Here I try to find, out of 12 crystals that contain indium, one whose transverse speed of sound is 1.0 km/s within 0.1 km/s. Each candidate is calculated separately with MACE-MPA-0 in MACE. Below, the candidates are listed with their known mean atomic mass.

\begin{tabular}{lr}
\hline
candidate & mean atomic mass (u) \\
\hline
GaIn2Te3 (C2/m) & 113.69 \\
ZnIn4CuO8 (F-43m) & 51.16 \\
ZnIn2SnO6 (R3) & 50.97 \\
InCoSn2 (P-6m2) & 102.79 \\
InAu2 (I4/mmm) & 169.59 \\
InCoCu (P3m1) & 79.10 \\
GaIn3Sb4 (Cm) & 112.65 \\
AlIn5P6 (P-4m2) & 65.58 \\
Ga2InB2Sb5 (R3m) & 88.47 \\
ScGaIn2O6 (P-6m2) & 44.03 \\
Ga3InSbAs2P (Pmm2) & 78.32 \\
YSc2In2N5 (C2/c) & 47.85 \\
\hline
\end{tabular}

My choice was guided by earlier results for crystals that contain indium. In these, a higher mean atomic mass mostly comes with a lower transverse speed of sound.

1. For Ga2InB2Sb5, the first candidate, I get 2.0 km/s.
2. Too high, so next comes GaIn2Te3 with a higher mean atomic mass of 113.69 u, giving 1.6 km/s.
3. To bring the value down, I pick InAu2, with a higher mean atomic mass (169.59 u), and get 1.1 km/s.

So this crystal is the one I was looking for, found after three runs.